We looked for the biaxial strain in its plane that brings the density of states near the Fermi level of TaMoTe4 (single layer) to 0.819 states/eV per atom (tolerance 0.004 states/eV per atom), calculating with PBE in SIESTA. The settings open to us are limited to 0, +1, +2 and +3 %.

Starting at +2 %, we obtain 0.769 states/eV per atom. The value is below the target. With only one point the direction is unclear, so a second run at +3 % was made, giving 0.736 states/eV per atom. That step went the wrong way, so we tried +1 %, on the other side, which gives 0.790 states/eV per atom. The last two points, joined by a straight line, meet the target at about -0.1 %. We used 0 %, the nearest setting, which gives 0.817 states/eV per atom. This is close enough to 0.819 states/eV per atom, and the search ends after four runs.